At which biaxial strain in the (100) plane does the in-plane stress of Ti2SeS (Imm2) reach −1.13 GPa within 0.20 GPa? Determined by calculations with GFN1-xTB in tblite. Calculations can be run at -1.5, -0.75, +0.75 and +1.5 % and at no other settings.

At +1.5 % the value is 2.33 GPa.

It is known that more stretching needs more tensile stress. With the value too high, this favours −0.75 %, which gives −1.21 GPa.

That matches −1.13 GPa within tolerance, and the search stops here, after two runs.